This section asks which of 13 crystals that contain germanium reaches a mean nearest-neighbour distance of 2.5674 Å, to within 0.0300 Å. Candidates are calculated one by one with TM in VASP. The mean atomic mass of each candidate is already known and listed below.

```
candidate	structure	mean atomic mass (u)
GeO2	P3_121	34.88
CaCu2Ge2	I4/mmm	62.49
W2Ge	P-31m	146.77
CaCo2Ge2	I4/mmm	60.64
Zr2SiGeO8	I-4m2	34.26
Ge3C	P3m1	57.48
Si2GeC	P-4m2	35.20
Ta6Si2Ge	P-62m	134.94
Ti6Si2Ge	P-62m	46.22
GeS2	I-42d	45.58
Si4GeC3	P-43m	27.63
Si4Ge3C	P-43m	42.78
SiGe	zinc blende	50.36
```

For crystals that contain germanium, earlier results link mean atomic mass and mean nearest-neighbour distance. Those with a higher mean atomic mass mostly have a larger mean nearest-neighbour distance. This relation guides the choice.

The first candidate is CaCo2Ge2. Its mean nearest-neighbour distance comes out as 2.4638 Å. Being below the target, this calls for a candidate with a higher mean atomic mass. CaCu2Ge2, at 62.49 u, gives 2.5596 Å. This value is within the tolerance. The search thus ends after two runs with this crystal.